## The lattice parameter a of Si6Ge7Pb2C (P3m1) as a function of the pressure

To determine the pressure at which Si6Ge7Pb2C (P3m1) attains a lattice parameter a of 3.8765 Å, within 0.0010 Å, a series of PBEsol calculations was carried out in the unnamed code. Only the settings 0, 0.5, 1 and 1.5 GPa can be examined, as the runs are restricted to these values.

At 0 GPa, the initial run yields 3.9048 Å. Because pressure usually shortens the lattice parameters, a result that is too high points to the side of the range where 1 GPa lies, and the run at that setting gave 3.8859 Å. A linear estimate based on the two most recent runs places the target near 1.50 GPa, so the next calculation is made at 1.5 GPa, the closest available setting. It yields 3.8767 Å. That result falls within the tolerance, which brought the search to an end.